The search concerns MnGeO3 (R-3) and asks which pressure brings its density to 6.09 g/cm³, within 0.03 g/cm³. The answer is obtained from rigid-ion Morse calculations in LAMMPS. Calculations are available only at 0, 5, 10, 15 and 20 GPa.

Starting at 0 GPa, the calculation gives 5.54 g/cm³. Pressure raises the density, as is known. As the value so far is too low, the search continues with 10 GPa, which produces 5.84 g/cm³.

A straight line through the two most recent results suggests the target near 18.3 GPa. The closest available setting is at 20 GPa, and there the value is 6.09 g/cm³. This is within the tolerance of the target, and the search ends here.